### The volume per atom of crystals of three elements: a screening study

Among 13 crystals of three elements, a crystal with a volume per atom of 13.05 Å³, within 0.70 Å³, is sought. Each candidate is calculated in turn with SevenNet-l3i5 using SevenNet. The mean atomic mass of each candidate is already known and is listed below.

| candidate | structure | mean atomic mass (u) |
|---|---|---|
| CoNiAs2 | P-3m1 | 66.9 |
| MgMn2B2 | Cmmm | 31.2 |
| Fe2CoNi2 | P4/m | 57.6 |
| LaNi2P2 | I4/mmm | 63.6 |
| CaCu2O2 | I4_1/amd | 39.8 |
| Ge2CO6 | C222 | 28.1 |
| AuSn2Bi2 | C222 | 170.5 |
| Cu3Te2Se | P-6m2 | 87.5 |
| Cd4HgTe5 | Imm2 | 128.8 |
| CdSiO3 | R32 | 37.7 |
| MgScZn2 | Heusler | 50.0 |
| NbSi2C3 | Imm2 | 30.9 |
| ScNbRu2 | Heusler | 85.0 |

As a guide, earlier data on crystals of three elements show that the volume per atom is mostly larger for those whose mean atomic mass is higher.

The first candidate is MgMn2B2, with a calculated volume per atom of 10.05 Å³.

Too low. Moving to a higher mean atomic mass, the next candidate is CaCu2O2 (39.8 u), with a result of 13.49 Å³.

This lies inside the tolerance, which identifies this crystal as the one sought.